Selecting from films with (100) faces by net spin moment per atom

A net spin moment per atom of 1.5 μB, within 0.1 μB, is sought among 12 films with (100) faces, calculating the candidates one by one with PBEsol in GPAW.

Earlier calculations give the density of states near the Fermi level of each candidate, as listed in the table below.

```
candidate	crystal structure	film	DOS within 0.2 eV of the Fermi level (states/eV per atom)
NbVO4(100)	I-4m2	3.9 Å	0.5
Co6Pd(100)	C2/m	11.8 Å	1.2
Co3CuPd2(100)	–	8 Å, Cu at the surface	1.1
FeCoPt(100)	Imm2	5.3 Å	1.1
Fe2TeSe(100)	Pmmn	7.8 Å	1.1
MnCoSi(100)	Pnma	11.2 Å	0.7
Mn2AlB2(100)	Cmmm	4.3 Å	0.6
CoNiCu2(100)	I-4m2	3.5 Å	1.1
Mn2Ga5(100)	P4/mbm	4.3 Å	0.7
CoCu(100)	C2/m	4.0 Å	0.9
MnFeGe4(100)	I422	5.8 Å	0.6
FeNi2Pd(100)	I4/mmm	7.3 Å	1.1
```

The choice is guided by earlier results for films with (100) faces, in which the net spin moment per atom is mostly larger where the density of states near the Fermi level is higher.

For Co3CuPd2(100), the first candidate, the net spin moment per atom comes out as 1.0 μB. Since the result is too low, Co6Pd(100) is taken next, with its higher density of states near the Fermi level of 1.2 states/eV per atom. It gives 1.5 μB. This crystal is therefore the one sought, found after two runs.